To find the share of Se replaced by S that brings the volume per atom of CdSe (zinc blende) to 27.46 Å³, within a tolerance of 0.20 Å³, a sequence of PBEsol calculations was run with GPAW 26.7.0. It should be kept in mind that the available settings are limited to 0, 25, 50, 75 and 100 %.

The first run, at 0 %, gives 28.00 Å³.

A value that is too high at the very end of the range leaves only the settings on one side to be tried, and the search accordingly moved to 25 %, where the result was 27.11 Å³. The search ended without a suitable setting. The target of 27.46 Å³ lies between the results for 0 % and 25 %, which are neighbours among the available settings, but neither falls within the tolerance. The closer of the two is 25 %, with 27.11 Å³, and a straight line between the two results reaches the target at about 15 %.